The question is at which pressure the lattice parameter b of HfTi2Si3 (Cmmm) reaches 4.19 Å, within 0.01 Å. Calculations with r2SCAN in VASP 6.6.1 provide the answer. Only the settings 0, 4, 8 and 12 GPa can be examined, as the runs are restricted to these values.

The search begins at 0 GPa, where the value is 4.41 Å.

It is known that pressure usually shortens the lattice parameters. As the result so far was too high, the search continued with 4 GPa, yielding 4.30 Å.

The straight line connecting the two latest results crosses the target at about 8.0 GPa, and the nearest available choice, 8 GPa, gives 4.22 Å.

A further step in the same direction, to 12 GPa, yields 4.15 Å.

Between 8 GPa and 12 GPa, two adjacent settings among those available, the result passes through the target of 4.19 Å without either one falling within the tolerance. Of these, 8 GPa is closer, at 4.22 Å, and linear interpolation suggests the target would be met at about 9.7 GPa.